Which of 11 crystals of three elements has a mean nearest-neighbour distance of 1.646 Å, within 0.020 Å? To answer this, we calculated the mean nearest-neighbour distance of the candidates one at a time, with r2SCAN in the unnamed code.

We started from the known mean atomic mass of all candidates, given in the table below.

| candidate | structure | mean atomic mass (u) |
|---|---|---|
| Ta6CN5 | Amm2 | 97.3 |
| RbIO3 | R3m | 52.1 |
| TiCuS2 | P-3m1 | 43.9 |
| ZrSnO4 | C2/m | 45.7 |
| Si3Ge5Sn2 | I-4m2 | 68.5 |
| K4I3Cl | Pm-3m | 71.6 |
| GaInO3 | R3c | 46.5 |
| TiTa2C3 | I4/mmm | 74.3 |
| Al2W3Mo3 | R32 | 111.7 |
| AlB3N4 | P-43m | 14.4 |
| Ba3Zr2O7 | I4/mmm | 58.9 |

Since earlier work on crystals of three elements found that a higher mean atomic mass usually accompanies a larger mean nearest-neighbour distance, the candidates were chosen with this in mind. The search opened with ZrSnO4, which gave 1.996 Å. Since the value lay above the target, the next candidate was AlB3N4, which has a lower mean atomic mass of 14.4 u, and its calculation returned 1.638 Å. With this result the sought crystal had been found, and no further candidates were examined.